## Finding the strain along [100] under uniaxial stress at which Ga2Tl2Te3Se (Fmm2) has the required transverse strain

Calculations with PBEsol in GPAW serve to determine the strain along [100] under uniaxial stress at which Ga2Tl2Te3Se (Fmm2) reaches a transverse strain of 0.43 %, within 0.04 %. Calculations can be carried out only at the following settings: -1.5, -0.75, +0.75 and +1.5 %.

The search starts at +0.75 %, which gives -0.21 %.

Physically, a crystal that is stretched in one direction usually shrinks across it. The value so far being too low, the next run uses -1.5 % and produces 0.44 %.

This is within the tolerance of the target, and the search ends.